# How pressure controls the band gap of AlN (wurtzite)

We look for the pressure that gives AlN (wurtzite) a band gap of 4.59 eV, to within 0.04 eV. Each run is a WC calculation in PySCF. Before these calculations, the crystal structures had been relaxed with another method, PBEsol. Each run must use one of the listed settings. These are 0, 5, 10 and 20 GPa.

Run one is at 20 GPa. It yields 4.92 eV. Because the first run sat at the end of the range and came out too high, only one side can be searched. 5 GPa is tried next. It yields 4.40 eV. The linear estimate from the last two runs is 10.5 GPa. Nearest to that is 10 GPa, which gives 4.58 eV. This is within the tolerance. The search ends.

All runs so far appear in the next table. They are given in the order in which they were made.

| pressure (GPa) | band gap (eV) |
|---|---|
| 20 | 4.92 |
| 5 | 4.40 |
| 10 | 4.58 |